**Searching for a wanted bulk modulus across crystals of three elements**

Among 8 crystals of three elements, we look for one whose bulk modulus comes to 168 GPa, allowing 5 GPa either way. We calculate the bulk modulus with PET-MAD-S 1.6 in UPET, one crystal at a time. The following table gives one value per candidate: its mean nearest-neighbour distance, as found in earlier calculations.

```
candidate,structure,mean nearest-neighbour distance (Å)
Ir3TeSe5,Cm,2.498
TaNb2C3,R32,2.265
GaIn2As3,Imm2,2.520
TaNb3Sb4,Pmm2,2.799
Si4GeC3,P-43m,1.988
Y4P2Se3,P-43m,2.747
Cd4TeSe3,P-43m,2.690
Al2InF9,P-3m1,1.824
```

Let us use what is already known about crystals of three elements. For these crystals, earlier results show that a larger mean nearest-neighbour distance mostly comes with a lower bulk modulus, and this helps us decide which candidate to try. Our first choice is TaNb3Sb4, and the calculation gives 116 GPa. Too low, so next comes Ir3TeSe5 with a smaller mean nearest-neighbour distance of 2.498 Å, giving 92 GPa. This is further from the target than before, which the rule of thumb did not predict for Ir3TeSe5. Clearly, other things besides the mean nearest-neighbour distance play a part. We keep searching. Since the value is too low, a crystal with a smaller mean nearest-neighbour distance is chosen next. This is Si4GeC3, with 1.988 Å, and it gives 165 GPa. This matches the target of 168 GPa, so this crystal is the one we were looking for. The search took three runs.